### Strain along [001] under uniaxial stress and the density of TaNbC2 (Cm)

At which strain along [001] under uniaxial stress does the density of TaNbC2 (Cm) come to 10.895 g/cm³, within 0.005 g/cm³? I used PET-OMat-S calculations in UPET 0.3.1 to find out. I can only run the calculation at the following settings: -1, -0.5, 0, +0.5 and +1 %.

The first run, at 0 %, gives 10.911 g/cm³.

So far the value is too high. Since stretching a crystal usually lowers its density, I moved to +1 %, which gives 10.862 g/cm³.

The linear estimate from the last two runs is about +0.33 %. I used +0.5 %, the nearest setting available, and it gives 10.886 g/cm³.

The search ends here without a match. 0 % and +0.5 % are neighbours among the available settings, and 10.895 g/cm³ lies between their results. Neither result is within the tolerance. Of the two, +0.5 % comes closest with 10.886 g/cm³. A linear interpolation places the target at about +0.32 %.